Our goal is to find, among 11 crystals that contain barium, a crystal with an elastic constant C11 of 222 GPa, to within 10 GPa. The elastic constant C11 is calculated with SevenNet-0 in SevenNet, one candidate at a time. Each candidate's formation energy is already known from earlier calculations, and the table collects them:

\begin{tabular}{lrr}
\hline
candidate & structure & formation energy (eV/atom) \\
\hline
BaCaCd2O4 & P4/mmm & -1.7494 \\
Ba2TiRuO6 & P4/mmm & -2.4561 \\
Ba4TlCdSn2 & R-3m & -0.5746 \\
BaSnSO2 & P4/mmm & -1.6352 \\
BaAuSi2Ge & I4mm & -0.3897 \\
BaSrNb2O6 & P4/mmm & -2.7979 \\
BaNa3LuSe4 & P-43m & -1.2412 \\
Ba2TiNbTe6 & P-3m1 & -1.0542 \\
Ba3HfO5 & I4/mcm & -2.9194 \\
BaHfFe2Si2 & P4mm & -0.3980 \\
BaZrO3 & cubic perovskite & -3.2694 \\
\hline
\end{tabular}

To choose the next candidate, we lean on earlier results for crystals that contain barium, which show that those with a higher formation energy mostly have a lower elastic constant C11.

We start with BaCaCd2O4, and its elastic constant C11 comes out as 199 GPa.

This is below the target. The next crystal is Ba2TiRuO6, whose formation energy of −2.4561 eV/atom is lower. It gives 225 GPa.

That matches the target of 222 GPa, and we can stop after two runs.